**Matching a target ionisation energy within a set of films that contain selenium**

Here the aim was an ionisation energy of 5.600 eV, within 0.050 eV, among 11 films that contain selenium. Each candidate was calculated in turn at the r2SCAN level in the unnamed code.

Below, the candidates are listed together with their mean nearest-neighbour distance, taken from earlier calculations.

```
candidate          crystal structure    film  mean nearest-neighbour distance (Å)
Ag2SnSeS2(100)                Cmc2_1  18.3 Å                                 2.45
MgCdSe2(11-20)                   R3m   6.5 Å                                 2.55
NaCrSe2(11-20)                  R-3m   7.4 Å                                 2.57
ZnCd2Se2S(100)                 I-4m2  10.5 Å                                 2.47
InAgSe2(110)                   I-42d   8.8 Å                                 2.57
HfSe2(001)                    P2_1/c  13.2 Å                                 2.59
Pb5Te2Se2S(11-20)                R3m   4.4 Å                                 2.84
CdHg2Te2Se(11-20)               P3m1   4.6 Å                                 2.68
Bi2SeO6(110)                    Ccce   8.0 Å                                 1.89
Mg2ZnSe2S(100)                Cmc2_1  12.3 Å                                 2.43
Zn2SeS(11-20)                   P3m1   7.8 Å                                 2.32
```

In earlier results for films that contain selenium, those with a larger mean nearest-neighbour distance were mostly found to have a lower ionisation energy, and the candidates were selected accordingly.

With Mg2ZnSe2S(100) as the first candidate, the ionisation energy is 6.338 eV. Being too high, the value calls for a larger mean nearest-neighbour distance. For CdHg2Te2Se(11-20), with 2.68 Å, the result is 5.427 eV. Following the linear estimate of about 2.63 Å for the mean nearest-neighbour distance, the next candidate was HfSe2(001) (2.59 Å), which yields 5.626 eV. With this result within the tolerance, the crystal meets the target of 5.600 eV, and no further candidates were examined.